Target: a mean nearest-neighbour distance of 2.2295 Å for VInGeC (single layer), within 0.0040 Å. Setting varied: share of In replaced by Ga. Each run is calculated with PBEsol in VASP. Runs are available only at the following settings: 0, 33.3, 66.7 and 100 %.

The search starts at 33.3 %, where the result is 2.2683 Å. Too high, but a single run cannot show which way to move. The second run, at 100 %, yields 2.2281 Å. This is within the tolerance of the target, and the search ends after two runs. An interpolation between the runs puts the exact target of 2.2295 Å near 97.7 %.